## Searching crystals that contain zinc for a target maximum zone-centre phonon frequency without LO shift

Here 10 crystals that contain zinc are checked one at a time for a maximum zone-centre phonon frequency without LO shift of 506 cm⁻¹, to within 20 cm⁻¹, using SevenNet-l3i5+D3(BJ) in SevenNet 0.13.0. Earlier calculations give the volume per atom for each candidate:

| candidate | volume per atom (Å³) |
|---|---|
| Zn2AlIn3O8 (R-3m) | 12.190 |
| MgZnSe2 (R3m) | 24.293 |
| Mg3Ti2ZnSi2O12 (P1) | 10.955 |
| TiZn2PbO6 (R3) | 11.413 |
| Zn3HgTe4 (P3m1) | 29.901 |
| Sc3Zn2AlO8 (R-3m) | 11.350 |
| ZnSnSe2 (R3m) | 26.803 |
| MgZnGe2O6 (Pmc2_1) | 9.445 |
| ZnAlTlO4 (R3m) | 12.025 |
| Zn5TeSe2S2 (I-4m2) | 22.435 |

Among crystals that contain zinc, a larger volume per atom has mostly gone with a lower maximum zone-centre phonon frequency without LO shift in earlier results. That guides the choice here. The search opens with Mg3Ti2ZnSi2O12, whose maximum zone-centre phonon frequency without LO shift is 976 cm⁻¹. The last result sits above the target. Next comes ZnSnSe2, with its larger volume per atom of 26.803 Å³, and it gives 235 cm⁻¹. By a linear estimate, the target needs a volume per atom of about 21.007 Å³. Among the remaining crystals, Zn5TeSe2S2 is closest at 22.435 Å³. Its result is 296 cm⁻¹. The last result sits below the target. Next comes Zn2AlIn3O8, with its smaller volume per atom of 12.190 Å³, and it gives 610 cm⁻¹. The window for the volume per atom is 12.190 Å³ to 22.435 Å³, based on the results so far and the rule guiding the search. Checked against the untried candidates, it comes up empty. The nearest value we found was 610 cm⁻¹, for Zn2AlIn3O8. The search ends without a match.